# Which of the sheets that contain oxygen has the electron affinity we need

Here is how I searched 9 sheets that contain oxygen for an electron affinity of 3.966 eV, to within 0.100 eV. Each candidate was calculated separately with optB86b-vdW in VASP 6.6.1. All structures had been relaxed with PBE+D3(BJ) first, and I used them as they were.

I already had the band gap of every candidate from previous calculations, listed below.

```
candidate,form,band gap (eV)
ZnWO4,2 layers,3.38
CaH2O2,4 layers,3.39
SnO,3 layers,0.53
MgH2O2,single layer,2.96
LaIO,single layer,3.40
Bi2S2O,2 layers,0.65
SnPbO2,4 layers,0.85
AgNO2,3 layers,0.72
Tl2O,single layer,1.01
```

The choice was guided by earlier results on sheets that contain oxygen: those with a larger band gap mostly have a smaller electron affinity.

First up was CaH2O2, at 1.527 eV.

Too low. Next I took Tl2O, whose band gap is smaller (1.01 eV), and got 3.952 eV.

So this one fits, and I did not need to look further.